Which of 14 crystals of space group Pmm2 that contain lead has a density of states near the Fermi level of 0.388 states/eV per atom, within 0.020 states/eV per atom? To answer this, we calculate the density of states near the Fermi level of one candidate after another with PBEsol in GPAW.

For each candidate, the volume per atom has already been calculated. The table gives these values.

| candidate | volume per atom (Å³) |
|---|---|
| GeSnPb2 | 34.396 |
| LaPt2GePb | 21.438 |
| AlCu6Pb | 13.543 |
| Cu6SnPb | 14.457 |
| ZrNbPb2O6 | 13.800 |
| Ge4SnPb3 | 30.651 |
| GeSn2Pb5 | 36.712 |
| GaCu6Pb | 13.580 |
| Ge7Pb | 24.896 |
| V2SnPbH2 | 12.950 |
| MoSnPbC | 20.911 |
| ZnPdPb2 | 22.571 |
| SiGe2Pb | 26.020 |
| Ge2SnPb3C2 | 23.728 |

Earlier results for crystals of space group Pmm2 that contain lead show that those with a larger volume per atom mostly have a lower density of states near the Fermi level. This guides the choice of the next candidate.

The first candidate is MoSnPbC. Its density of states near the Fermi level comes out as 0.590 states/eV per atom. As the result is too high, we proceed to SiGe2Pb, whose volume per atom of 26.020 Å³ is larger. The calculation gives 0.076 states/eV per atom. The last two results suggest, on a straight line, a volume per atom of about 22.919 Å³. We therefore calculate ZnPdPb2, whose volume per atom of 22.571 Å³ is the closest remaining, and obtain 0.378 states/eV per atom. The result matches the target of 0.388 states/eV per atom within the tolerance, so this is the crystal we were looking for.